Of 10 crystals that contain nitrogen, which reaches a band gap of 2.163 eV, within 0.090 eV? Calculations with r2SCAN in VASP 6.6.1 answer this, one candidate at a time. Geometries come from a prior relaxation with PBEsol.

The following table gives the known mean atomic mass of each candidate.

```
candidate           mean atomic mass (u)
Li12CrMoN8 (P-4m2)                    16
ZrTaCN (R3m)                          75
Ge2SnN4 (Pm)                          46
Sc3AlN4 (Pm-3m)                       27
GaBiN2 (R-3m)                         77
Ta5MoC3N3 (Imm2)                      90
Zr3CN (R-3)                           60
Sc2GaN3 (I4/mmm)                      34
Si3GeSn2N8 (Pm)                       36
NbMo2CN2 (P-6m2)                      54
```

For crystals that contain nitrogen, earlier results link a higher mean atomic mass to a smaller band gap in most cases. The choice follows this rule.

The first candidate is GaBiN2, with a band gap of 0.000 eV.

The value lies below the target, so Sc3AlN4 is chosen for its lower mean atomic mass, 27 u. It yields 0.779 eV.

The value falls short of the target, so the next candidate has a lower mean atomic mass. Li12CrMoN8, at 16 u, gives 2.128 eV.

The result is within the tolerance. This crystal is the one sought, found after three runs.